For MgZnO2 (R-3m), we look for the biaxial strain in the (0001) plane that gives a minimum direct gap of 3.958 eV within 0.010 eV, using r2SCAN calculations in VASP 6.6.1. We restrict the calculations to the settings -4.5, -3, -1.5 and 0 %, since the setup admits no others.

The first run, at 0 %, gives 3.702 eV. With the first setting at the edge of the range and its value too low, the search has only one direction to go. It proceeds to −3 %, which gives 3.892 eV. Drawing a straight line through the last two results, we expect the target at about −4.0 %. The run at −4.5 %, the nearest setting, yields 3.959 eV. With this result inside the tolerance around the target of 3.958 eV, the search concludes after three runs.

All runs from this protocol appear below, in the order we carry them out.

| strain (%) | minimum direct gap (eV) |
|---|---|
| 0 | 3.702 |
| −3 | 3.892 |
| −4.5 | 3.959 |